This study searches among 15 crystals that contain hafnium for one with a maximum zone-centre phonon frequency without LO shift of 699.6 cm⁻¹, to within 20.0 cm⁻¹, calculating candidates one by one with PET-MAD-S 1.6+D3(BJ) in UPET.

The table below gives the mean nearest-neighbour distance of each candidate, taken from earlier calculations.

| candidate | mean nearest-neighbour distance (Å) |
|---|---|
| HfSeS (C2/m) | 2.578 |
| ZrHf3Se2S6 (Pm) | 2.563 |
| Hf4PtSe2S8 (Cm) | 2.510 |
| HfSeS (P3m1) | 2.583 |
| SrHfO3 (R3m) | 2.196 |
| HfSnO4 (Cmmm) | 2.063 |
| HfSi4GeN8 (F-43m) | 1.883 |
| ZrHfTi2S8 (P3m1) | 2.489 |
| HfGeSeS3 (P3m1) | 2.501 |
| HfNF (half-Heusler) | 2.219 |
| Ba2HfTiO6 (P4/mmm) | 2.171 |
| Hf3Se2S4 (C2/m) | 2.562 |
| Zr3HfO8 (Pmm2) | 2.066 |
| ZrHfF8 (P2) | 2.104 |
| HfSi4C5 (I-4m2) | 1.916 |

In earlier results for crystals that contain hafnium, candidates with a larger mean nearest-neighbour distance have mostly had a lower maximum zone-centre phonon frequency without LO shift. This is used here to narrow the choice. For HfGeSeS3, the first candidate, the result is 388.9 cm⁻¹. The value is below the target. The next candidate therefore has a smaller mean nearest-neighbour distance: Ba2HfTiO6, at 2.171 Å, gives 701.4 cm⁻¹. This crystal is therefore the one that was looked for, and the search ends here.